The target was a work function of 4.8 eV, within 0.1 eV, and the candidates were 11 films that contain germanium. I calculated them one at a time with PBEsol in the unnamed plane-wave code. Values of mean nearest-neighbour distance for all candidates were available from earlier calculations, as follows:

```
candidate,crystal structure,film,mean nearest-neighbour distance (Å)
ThRu2Ge2(100),I4/mmm,8.5 Å,2.548
ReGe2(100),C2/m,8.0 Å,2.519
NbGe2(11-20),P6_222,5.8 Å,2.619
YRh2Ge2(100),I4/mmm,4.1 Å,2.471
Sc5GeTe4(100),I4/m,18.2 Å,2.737
Ge3Pb(11-20),P3m1,10.5 Å,2.574
Cu2GeS3(100),Imm2,5.6 Å,2.213
MoGeC2(11-20),P3m1,8.0 Å,1.937
Th5Ge2Pb3(11-20),–,"9 Å, Ge at the surface",3.148
TiNbGe4(110),F222,4.3 Å,2.592
Co5Si3Ge2(101),P4/mmm,10.8 Å,2.312
```

In earlier results for films that contain germanium, the work function was mostly smaller when the mean nearest-neighbour distance was larger, which I used to pick the next candidate. The first candidate was Cu2GeS3(100), and its work function came out as 5.2 eV. The result was above the target, so the next candidate needed a larger mean nearest-neighbour distance. I chose Co5Si3Ge2(101) (2.312 Å), which gave 4.9 eV. That was within the tolerance of the target, so this crystal was the one I was looking for.